The minimum direct gap of MgCdSe2 (R3m) as a function of thickness of a film with (11-20) faces

For MgCdSe2 (R3m) I wanted the thickness of a film with (11-20) faces at which the minimum direct gap reaches 1.869 eV, within 0.040 eV. I searched for it with PBE+D3(BJ) calculations in GPAW. The structures used here had already been relaxed with r2SCAN. Runs can be done at 4.3, 6.5, 8.6 and 10.8 Å and at no other setting.

My first run was at 6.5 Å. It gave 2.055 eV. The result lies above the target, but one run says nothing about the direction, so I added a run at 4.3 Å. That gave 2.668 eV. The last step went the wrong way, so I tried 8.6 Å, on the other side. It gave 2.014 eV. The last step went the right way but not far enough, so I went on to 10.8 Å. It gave 1.873 eV. Since this lies within the tolerance, no further runs were needed. The search took four runs in total.